Finding the biaxial strain in the (0001) plane that gives Mg2TiGeO6 (R3) the wanted mean nearest-neighbour distance

Calculations with LAMMPS 22 Jul 2025 at the rigid-ion Morse level are employed to determine the biaxial strain in the (0001) plane at which the mean nearest-neighbour distance of Mg2TiGeO6 (R3) equals 1.8959 Å within 0.0010 Å. Only the settings -3, -2, -1 and 0 % are accessible to the calculations, which restricts the comparison to these points.

The search begins at −2 %, where the result is 1.8869 Å. The result so far was too low, and since stretching a crystal usually moves its atoms apart, the next run used −1 %, which gave 1.8953 Å. As this result falls within the tolerance around the target of 1.8959 Å, the search stopped at this point.